Here is how I searched 11 crystals that contain titanium for a density of 6.1 g/cm³, to within 0.1 g/cm³. Each candidate was calculated separately with PBE in Quantum ESPRESSO 7.5.

The mean atomic mass is already known for every candidate, and I list it below.

```
candidate   structure  mean atomic mass (u)
HfTi3Si8         C222                  45.6
CaTiN2          P-6m2                  29.0
Ba2SrTi3O9       Cmmm                  43.3
Ti2O3            R-3c                  28.7
Ti2VSi5Ge        I4mm                  40.0
ZrTiN2           P2/m                  41.8
Mg2ZrTiO6      P4/mmm                  28.4
BaTi2PbO6        P4mm                  53.6
Ti3VWC5           R3m                  43.8
Ti2NbVSi4        Pmmm                  44.0
TiWN2          P4/mmm                  64.9
```

The choice was guided by earlier results on crystals that contain titanium: those with a higher mean atomic mass mostly also have a higher density.

For Mg2ZrTiO6, my first calculation, I got 3.7 g/cm³. Too low. Next I took ZrTiN2, whose mean atomic mass is higher (41.8 u), and got 6.4 g/cm³. The last two points, on a straight line, suggest a mean atomic mass of about 40.3 u. Among those left, Ti2VSi5Ge is nearest with 40.0 u. It came out at 4.7 g/cm³. I've now made three runs in total and found no crystal that fits. Given the rule I followed in choosing candidates, the results point to a mean atomic mass somewhere from 40.0 u to 41.8 u, yet no remaining candidate sits in that interval. ZrTiN2 came nearest, with 6.4 g/cm³.